## The biaxial strain in the (0001) plane at which LaZrBr2 (R3m) reaches a target density

Runs with LDA in CP2K 2026.2 are used to find the biaxial strain in the (0001) plane at which LaZrBr2 (R3m) has a density of 5.90 g/cm³, to within 0.01 g/cm³. Calculations are available only at the following settings: -1, -0.5, 0, +0.5 and +1 %.

A first calculation at 0 % gives 5.81 g/cm³. Because stretching a crystal usually lowers its density, a value that is too low points the search towards -1 %, where the result is 5.89 g/cm³. The result agrees with the target of 5.90 g/cm³ within the tolerance, so the search stops here.